Selection of crystals of space group R-3m that contain sulfur by density

Which of 11 crystals of space group R-3m that contain sulfur has a density of 7.88 g/cm³, to within 0.10 g/cm³? To answer this, the density is calculated for individual candidates in turn, using r2SCAN in VASP. The mean atomic mass of each candidate is already known and is listed below.

| candidate | mean atomic mass (u) |
|---|---|
| RbIrS2 | 85 |
| Li4SeS | 23 |
| Mg4SnSe3S2 | 52 |
| Cs4TeS | 115 |
| Sn2Se3S | 84 |
| Ge4TeS3 | 64 |
| HgSn3S4 | 86 |
| RbYS2 | 60 |
| Sn2Te3S | 109 |
| NaLuS2 | 66 |
| Pb4Se3S | 137 |

Previous results for crystals of space group R-3m that contain sulfur suggest that a higher mean atomic mass is mostly accompanied by a higher density. The next candidate is chosen on this basis. Starting with NaLuS2, the calculation yields a density of 5.04 g/cm³. To raise the result, the next crystal has a higher mean atomic mass: Pb4Se3S, at 137 u. Its calculation gives 7.93 g/cm³. The search concludes with Pb4Se3S, whose value of 7.93 g/cm³ is within tolerance of the target of 7.88 g/cm³.